### Screening single layers that contain selenium for a wanted in-plane Young's modulus

We are looking among 14 single layers that contain selenium for one with an in-plane Young's modulus of 73 N/m, to within 1 N/m. Each candidate is calculated separately with PET-MAD-S 1.6 in UPET 0.3.1. Earlier calculations give the mean nearest-neighbour distance for each candidate, as listed below.

| candidate | mean nearest-neighbour distance (Å) |
|---|---|
| AlGaSe2 | 2.44 |
| Al2GaIn3Se3S3 | 2.48 |
| Ga2TeSe | 2.51 |
| HfSeS | 2.59 |
| GaSe | 2.46 |
| NbSe2 | 2.61 |
| Hf3SeS5 | 2.56 |
| Sn2Pb2Se3S | 2.70 |
| Hf3Se2S4 | 2.57 |
| TiSe2 | 2.55 |
| Zr2SeS3 | 2.59 |
| Al2SeS | 2.39 |
| NaGaSeS | 2.61 |
| WSeS | 2.45 |

A useful guide for single layers that contain selenium: in earlier results, a larger mean nearest-neighbour distance mostly came with a lower in-plane Young's modulus. We choose candidates with this in mind.

We start with Ga2TeSe, which gives 63 N/m.

To bring the value up we choose a smaller mean nearest-neighbour distance: Al2GaIn3Se3S3 has 2.48 Å and gives 65 N/m.

The result is below the target. We move to a smaller mean nearest-neighbour distance and pick WSeS (2.45 Å), which gives 126 N/m.

Drawing a straight line through the last two points, we expect the target near a mean nearest-neighbour distance of 2.48 Å. So we take GaSe (2.46 Å) and get 73 N/m.

This is within the tolerance, so the search ends with this crystal after four runs.